Looking for a Young's modulus of 310.6 GPa within 10.0 GPa among 8 crystals of space group Imm2, calculating one candidate at a time with LDA in SIESTA 5.4.2. The table below gives the volume per atom of each candidate, taken from earlier calculations.

| candidate | volume per atom (Å³) |
|---|---|
| WMo3S8 | 16.9 |
| Zn3Te2Se | 26.0 |
| NbNiPt | 13.9 |
| ZnCd2Hg2Te5 | 32.3 |
| NiPtMo | 13.2 |
| Cd3Te2Se | 31.2 |
| ZnCd2Hg2Se5 | 26.7 |
| TaNbP2 | 15.3 |

Earlier results for crystals of space group Imm2 show that those with a larger volume per atom mostly have a lower Young's modulus, which helps pick the next candidate.

We started with ZnCd2Hg2Te5. Its Young's modulus comes out at 40.6 GPa. Below target. Next is TaNbP2, with a smaller volume per atom (15.3 Å³). Result: 304.6 GPa. That settles it: this is the crystal we were looking for.